At which biaxial strain in the (001) plane does the volume per atom of Ti4CN3 (C2/m) reach 9.89 Å³, within 0.02 Å³? Calculations with r2SCAN in VASP 6.6.1 answer this. The settings available for runs are 0, +0.75, +1.5 and +2.25 %, and no others.

We start at +2.25 %. The result is 10.00 Å³.

So far the result is too high. Since stretching a crystal usually gives it more volume, the next run uses +1.5 %. The result is 9.89 Å³.

This is within the tolerance of the target, 9.89 Å³. The search ends here, after two runs.